# Finding the biaxial strain in the (0001) plane at which AlNi (R-3m) reached a chosen Fermi velocity

For AlNi (R-3m), we looked for the biaxial strain in the (0001) plane at which the Fermi velocity was 6.438 ×10⁵ m/s, give or take 0.010 ×10⁵ m/s. We ran PBE in SIESTA at one setting after another. We restricted ourselves to 0, +1.5, +3 and +4.5 %, because no calculations could be carried out at any other setting.

The first run, at +4.5 %, gave 6.472 ×10⁵ m/s. We had started at one end of the range, and the result there was already too high. Because no setting lay further out on that side, the search could only continue in the other direction. The next run used +3 % and returned 6.439 ×10⁵ m/s. That result fell within the tolerance of the target, and we ended the search after two runs.